The aim was to find which of 10 bismuth-doped crystals had a substitution energy of 2.625 eV, within 0.200 eV. The substitution energy was calculated for one candidate at a time with PET-OMAD-S+D3(BJ) in UPET. Values of the distance to the site's neighbours were available from earlier calculations for all candidates. They are collected in the table below.

| candidate | crystal structure | defect | mean distance to neighbours (Å) |
|---|---|---|---|
| WMoS4 | P-6m2 | Bi-doped, cell of 24 atoms | 2.63 |
| Ba2TiSnO6 | Amm2 | Bi-doped, cell of 40 atoms | 2.17 |
| WTeSe | P-6m2 | Bi-doped, cell of 24 atoms | 2.80 |
| Sb4Te3Se3 | P-1 | Bi-doped, cell of 30 atoms | 3.04 |
| Si7Ge2C3 | Cm | Bi-doped, cell of 36 atoms | 2.58 |
| MgGeP2 | I-42d | Bi-doped, cell of 32 atoms | 2.60 |
| Mg3Zn2O5 | I4/mmm | Bi-doped, cell of 50 atoms | 2.29 |
| Sb2Te2Se | C2/m | Bi-doped, cell of 30 atoms | 3.08 |
| MoTeSe | P-3m1 | Bi-doped, cell of 24 atoms | 2.81 |
| SiC | R3m | Bi-doped, cell of 40 atoms | 2.12 |

Candidates were chosen using a trend seen in earlier results for bismuth-doped crystals, where a larger distance to the site's neighbours mostly came with a lower substitution energy.

First, Bi-doped WMoS4 was calculated, giving 6.273 eV. Being too high, this pointed to a crystal with a larger distance to the site's neighbours. The choice was Bi-doped Sb2Te2Se, with 3.08 Å, and it gave 0.781 eV. The straight line through the two latest results met the target at a distance to the site's neighbours of about 2.93 Å, and Bi-doped Sb4Te3Se3, at 3.04 Å, was the nearest candidate left. It gave 1.168 eV. The value fell short of the target, so the search moved to a smaller distance to the site's neighbours, taking Bi-doped MoTeSe (2.81 Å). It gave 1.578 eV. Since the value was too low, Bi-doped WTeSe was calculated next, as its distance to the site's neighbours of 2.80 Å was smaller. The result was 1.762 eV. No crystal was found. Over five runs, the computed values, together with the search rule, narrowed the expected distance to the site's neighbours to the range from 2.63 Å to 2.80 Å. No untried candidate lay in this range. The closest computed value was 1.762 eV, for Bi-doped WTeSe.